Search for a target minimum direct gap among crystals that contain germanium

Which of 15 crystals that contain germanium has a minimum direct gap of 5.14 eV, within 0.20 eV? The minimum direct gap is calculated for one candidate at a time with GLLB-SC in GPAW. Structural relaxation preceded the calculations and was done with PBEsol. The mean atomic mass of each candidate is already known:

```
candidate         mean atomic mass (u)
HfSiGe2O8 (Cmmm)                  40.0
Si3Ge3N8 (P-6)                    29.6
ZrSiGe2O8 (Cmmm)                  32.7
Ti2Pt2SiGe (R3m)                  97.8
ZnGeN2 (R-3m)                     41.5
Si3Ge5Sn2 (C2)                    68.5
GeSnO4 (I-4m2)                    42.6
HfGeTe4 (Cmc2_1)                 126.9
Si2GeN4 (Cc)                      26.4
Si9Ge7 (Pm)                       47.6
Si3GeSn2 (I-4m2)                  65.7
Ge2Bi2Te4Se (Cm)                 128.1
Ge3SnC4 (P3m1)                    48.1
SrGaGeH (P3m1)                    57.7
ZrSi2GeO8 (C2)                    29.0
```

Among crystals that contain germanium, a higher mean atomic mass has mostly gone with a smaller minimum direct gap in earlier results. The choice of candidates follows this rule.

For Si9Ge7, the first candidate, the minimum direct gap comes out as 0.97 eV.

Too low, so the search turns to a lower mean atomic mass, choosing Si2GeN4 (26.4 u), which gives 5.42 eV.

From the last two results, a linear estimate gives a mean atomic mass of about 27.7 u. The closest candidate left is ZrSi2GeO8 (29.0 u), which gives 7.96 eV.

Contrary to the rule of thumb, ZrSi2GeO8 departs further from the target, showing that mean atomic mass does not decide alone. To lower the result, GeSnO4, with a higher mean atomic mass of 42.6 u, is calculated next: 3.85 eV.

The last two results, joined by a straight line, point to a mean atomic mass near 38.3 u. Among those left, HfSiGe2O8 at 40.0 u is closest, and it gives 4.49 eV.

Since the value is too low, Si3Ge3N8 follows, with its lower mean atomic mass of 29.6 u. The result is 5.13 eV.

It is thus the crystal sought, found after six runs.